At what biaxial strain in the (001) plane does Ba2HfTiO6 (P4/mmm) reach a band gap of 2.04 eV, to within 0.01 eV? To find out, we run r2SCAN calculations in VASP at several settings. The structures used here were relaxed beforehand with PBEsol. The set of settings that can be run is fixed to 0, +1.2, +2.4 and +3.6 %.

Running at +1.2 % first, we obtain 2.12 eV.

That is too high, and one run does not tell us which way to go, so we try +3.6 % next. It gives 2.00 eV.

The last two results, joined by a straight line, point to about +2.8 %. Running at the nearest available setting, +2.4 %, gives 2.06 eV.

This search finishes without a setting inside the tolerance. The target of 2.04 eV sits between the results of the neighbouring settings +2.4 % and +3.6 %. The better of the two is +2.4 %, giving 2.06 eV, and a straight line between them meets the target at roughly +2.8 %.

The table below lists every run described above, in the order they were carried out.

```
strain (%)	band gap (eV)
1.2	2.12
3.6	2.00
2.4	2.06
```